Aim: to find the thickness of a film with (010) faces at which the band gap of MgCd2Te2Se (Cm) reaches 2.26 eV, within 0.03 eV. Method: PBEsol calculations in VASP. Only the settings 4.5, 6.7, 9 and 11.2 Å are available for the calculations.

First setting: 6.7 Å. Result: 1.83 eV. Below target, direction unknown. Second run at 4.5 Å: 2.27 eV. With this result inside the tolerance, the search is concluded.